## How the biaxial strain in the (001) plane must be set to reach the wanted in-plane stress in GaB3P2N2 (Cm)

The in-plane stress of GaB3P2N2 (Cm) is to be brought to -6.8 GPa, within 0.6 GPa, by choosing the biaxial strain in the (001) plane. Each run is a PBE+D3(BJ) calculation in the unnamed plane-wave code. We may carry out runs at -2, -1, +1 and +2 % and at no intermediate or additional settings.

The first run, at +1 %, gives 3.1 GPa.

The value so far is too high. Since more stretching needs more tensile stress, the next setting to try is -1 %, which gives -3.3 GPa.

Linearly, the target would lie at about -2.1 %. The closest setting available is -2 %. It gives -6.9 GPa.

The result agrees with the target of -6.8 GPa within the tolerance, so no further runs are needed.

For reference, all of the runs are set out below in the order in which they were made.

```
strain (%),in-plane stress (GPa)
1,3.1
-1,-3.3
-2,-6.9
```